# Which of the crystals of three elements has the degree of spin polarisation near the Fermi level I need

I looked for a crystal among 10 crystals of three elements with a degree of spin polarisation near the Fermi level of 41 %, give or take 2 %. Each candidate was calculated in turn with v2-sregTM in VASP 6.6.1. Before these calculations, the structures had been relaxed with PBEsol.

This table gives the mean atomic mass of each candidate, known before the search.

```
candidate,structure,mean atomic mass (u)
Fe2SiGe,P2_1,53.10
SrCrO2,P4/mmm,42.90
Fe6CoGe,P4/mmm,58.33
MnAlCo2,Heusler,49.95
SrNiO2,P4/mmm,44.58
MnCoGe,P6_3/mmc,62.17
Mn2SiGe,P2_1,52.65
Fe6PtGe,P4/mmm,75.35
MnPtGe,P6_3/mmc,107.55
Al2Fe4Co,R-3m,48.04
```

Earlier results for crystals of three elements show that those with a higher mean atomic mass mostly have a lower degree of spin polarisation near the Fermi level. I used this to guide the choice.

First candidate: Fe2SiGe, with 72 %. Too high. I moved to Fe6PtGe, whose mean atomic mass is higher at 75.35 u, and got 15 %. Drawing a straight line through the last two results points to a mean atomic mass near 65.20 u. I ran MnCoGe, with 62.17 u, and got 8 %. MnCoGe broke the rule of thumb, moving away from the target, so mean atomic mass is only a rough guide. The search continued. Since the result is below the target, I picked Fe6CoGe, with a lower mean atomic mass of 58.33 u. Its result is 42 %. That is close enough to 41 %, so the search ends with this crystal.